**Screening crystals of space group I4/mmm for a target density**

Among 14 crystals of space group I4/mmm, we look for one whose density lies within 0.20 g/cm³ of 7.56 g/cm³. The calculations use CP2K at the LDA level, one candidate at a time. Below, the candidates are listed together with their mean atomic mass, which is known beforehand.

| candidate | mean atomic mass (u) |
|---|---|
| Zn2CdBr4F2 | 67 |
| AlGaNi12Si2 | 54 |
| Al3In | 49 |
| Ca2As | 52 |
| Cd5Te4Se | 115 |
| Si2Pb | 88 |
| CsMn2P2 | 61 |
| Al3Cu | 36 |
| Al2SeO2 | 33 |
| ZrCo2Si2 | 53 |
| CaCu2Si2 | 45 |
| Sn4Pb4Te3SeS4 | 118 |
| NiAg2 | 91 |
| Si2C | 23 |

Among crystals of space group I4/mmm, a higher mean atomic mass has mostly gone with a higher density in earlier results. The search uses this to decide which candidate to try.

The search starts with Zn2CdBr4F2. Its density comes out at 4.73 g/cm³. The result lies below the target. We therefore move to a higher mean atomic mass and try Cd5Te4Se (115 u), which gives 7.43 g/cm³. This crystal meets the target of 7.56 g/cm³, which concludes the search after two runs.